## Matching a set net spin moment per atom for Ga2O3 (C2/m) by varying the share of Ga replaced by Gd

Runs with PBEsol in the unnamed plane-wave code are used to determine the share of Ga replaced by Gd at which Ga2O3 (C2/m) has a net spin moment per atom of 2.79 μB, within 0.10 μB. Calculations are available only at 25, 50, 75 and 100 %.

The initial calculation, at 25 %, returns 0.70 μB. A value below the target from the first run, taken at an end of the range, leaves only one direction open. Next in that direction is 50 %, with a result of 1.40 μB.

The last two runs, joined by a straight line, reach the target at approximately 100 %. The next run is therefore at 100 %, which gives 2.80 μB. This meets the target within the tolerance, so the search is complete after three runs.